# Which of the crystals of space group R32 has the band gap I want?

Here the task is to find, among 13 crystals of space group R32, a crystal whose band gap is 5.584 eV, with a tolerance of 0.200 eV. Each candidate is calculated separately with PBE, running the unnamed code.

The table below lists the mean nearest-neighbour distance of every candidate, taken from earlier calculations.

| candidate | mean nearest-neighbour distance (Å) |
|---|---|
| RbLiTa2O6 | 2.135 |
| Sr3YSi8 | 2.647 |
| In4Se3S3 | 2.664 |
| BaLa2TiO6 | 2.113 |
| LaTiAl2O6 | 1.968 |
| LaScAl2O6 | 1.977 |
| Zr3Mn3Bi2 | 2.786 |
| YScAl2O6 | 1.949 |
| SrGeO3 | 2.053 |
| Sr3MgSi8 | 2.626 |
| NaBe2BO3F2 | 1.592 |
| YAl2BiO6 | 1.999 |
| BaSr3Si8 | 2.698 |

For crystals of space group R32, I know from earlier results that the band gap mostly falls as the mean nearest-neighbour distance rises. Where I need a smaller band gap, I pick a candidate whose mean nearest-neighbour distance is larger.

For Sr3YSi8, the first candidate, I find 0.000 eV. Too low, then. I move to NaBe2BO3F2, whose mean nearest-neighbour distance is smaller at 1.592 Å, and get 5.599 eV. This is close enough to the target of 5.584 eV, so I stop here with this crystal after two runs.